At which share of Ga replaced by In does the band gap of Ga2C3N6 (R-3c) come to 1.87 eV, within 0.02 eV? Calculations with PBE+D4 in CP2K answer this. The crystal structures were relaxed beforehand with PBEsol, a different method from the one used for these values. You may choose from 0, 25, 50, 75 and 100 %, and no other settings are possible.

We start at 50 % and obtain 2.05 eV. The value is too high. One run alone does not tell the direction, so we try 25 % next and get 1.94 eV. A straight line through the last two runs reaches the target at about 9 %. The nearest available setting is 0 %, which gives 1.86 eV. This result lies within the tolerance, and the search ends here.